# Ge2SnO6 (C2/c) and its band gap: a scan of biaxial strain in the (001) plane

Runs with PBE in CP2K are used to determine the biaxial strain in the (001) plane at which Ge2SnO6 (C2/c) has a band gap of 2.17 eV, within 0.01 eV. The crystal structures were relaxed beforehand with PBEsol. Runs can be carried out at -0.5, 0, +0.5 and +1 %, and nowhere in between.

The search begins at 0 %, which gives 2.14 eV.

This lies below the target. To establish the direction, a second run is carried out at +1 %, which gives 2.06 eV.

A linear estimate from the last two runs puts the target at roughly -0.37 %. The closest setting available is -0.5 %, and it gives 2.17 eV.

This meets the target within the tolerance, so the search is complete after three runs.